## Volume per atom among crystals of four elements

Among 8 crystals of four elements, which has a volume per atom of 12.833 Å³, within 0.600 Å³? We calculate the volume per atom for one candidate after another with r2SCAN in the unnamed plane-wave code.

For all candidates, the mean atomic mass is available beforehand:

<table>
<tr><th>candidate</th><th>structure</th><th>mean atomic mass (u)</th></tr>
<tr><td>Zn2SiGeP4</td><td>I-4</td><td>44.4</td></tr>
<tr><td>GaBSbAs</td><td>P3m1</td><td>69.3</td></tr>
<tr><td>Al10Cu3PtRh</td><td>Pm</td><td>50.6</td></tr>
<tr><td>Zn4CdTe4Se</td><td>Imm2</td><td>96.3</td></tr>
<tr><td>Ti3Ni3SiGe2</td><td>P-6</td><td>54.8</td></tr>
<tr><td>Eu2MnCrBi4</td><td>Imm2</td><td>155.8</td></tr>
<tr><td>SrSc2NbO6</td><td>R32</td><td>36.6</td></tr>
<tr><td>NbNiWMo</td><td>F-43m</td><td>107.8</td></tr>
</table>

Earlier results for crystals of four elements show that those with a higher mean atomic mass mostly have a larger volume per atom. This guides the choice of the next candidate.

1. The first candidate is Zn2SiGeP4. Its volume per atom comes out as 19.398 Å³.
2. This result is too high. A crystal with a lower mean atomic mass is tried next. That is SrSc2NbO6, with a mean atomic mass of 36.6 u. It gives 12.749 Å³.

The search therefore ends with this crystal.